**The density of states near the Fermi level we want: a search through crystals that contain lanthanum**

I search 12 crystals that contain lanthanum for a density of states near the Fermi level of 1.59 states/eV per atom, within 0.05 states/eV per atom. Each candidate gets its own PBEsol calculation in Quantum ESPRESSO.

Here is the volume per atom for each candidate, as known from earlier calculations.

| candidate | volume per atom (Å³) |
|---|---|
| La2TiAlSe6 (Fm-3m) | 23.2 |
| KLaHfNbO6 (F-43m) | 13.3 |
| NaLaTi2Se6 (P4/mmm) | 24.0 |
| La2AlRuO6 (I4/m) | 11.4 |
| LiLa (CsCl type) | 27.7 |
| LaMn2Ge2 (I4/mmm) | 17.5 |
| LaIn2Ni (Cmmm) | 23.0 |
| La2Sc2SiSn (I4mm) | 26.3 |
| SrLa (WC type) | 41.4 |
| LaAg3Si2 (P6/mmm) | 19.1 |
| KLaTaFeO6 (F-43m) | 12.3 |
| LaZrCoAu (Amm2) | 20.6 |

For crystals that contain lanthanum, earlier results show the volume per atom and the density of states near the Fermi level mostly rising together. I use this to pick the next candidate. First comes LaAg3Si2. Its density of states near the Fermi level is 0.44 states/eV per atom. The result falls short, so a crystal with a larger volume per atom comes next. For SrLa (41.4 Å³) I get 1.70 states/eV per atom. That is too high, so I take a crystal with a smaller volume per atom next: LiLa, whose volume per atom is 27.7 Å³. It gives 1.57 states/eV per atom. This lies within the tolerance, so the search ends with this crystal after three runs.